Looking through crystals of space group Pm-3m for a target density

This search goes through 10 crystals of space group Pm-3m, calculating one density at a time with PBE in the unnamed code, until one comes within 0.40 g/cm³ of 3.45 g/cm³.

The table below lists the mean atomic mass of each candidate, which is already known.

```
candidate	mean atomic mass (u)
Cs4Sn	130.1
CdI4	124.0
Be3SbP	36.0
Li3Ta2Sb3	93.5
Hf3PtBi	187.9
Cu2H3	26.0
C	12.0
Hf4Cl	149.9
NaH8	3.5
B7Se	19.3
```

In earlier results for crystals of space group Pm-3m, the mean atomic mass and the density mostly rise together, so a higher mean atomic mass points to a higher density. This guides the choice.

We begin with Be3SbP. Its density comes out as 3.92 g/cm³. The value lies above the target. We therefore choose a crystal with a lower mean atomic mass, namely Cu2H3 (26.0 u), which gives 5.77 g/cm³. The result for Cu2H3 moved away from the target, against the rule of thumb. So the mean atomic mass is not all that counts. The search goes on. Since the result is above the target, we look for a lower mean atomic mass. NaH8, at 3.5 u, gives 0.81 g/cm³. From a linear estimate, a mean atomic mass of about 15.5 u should hit the target. Of the remaining crystals, C is closest at 12.0 u, and its result is 3.56 g/cm³. The search ends here, as this crystal matches what we were looking for.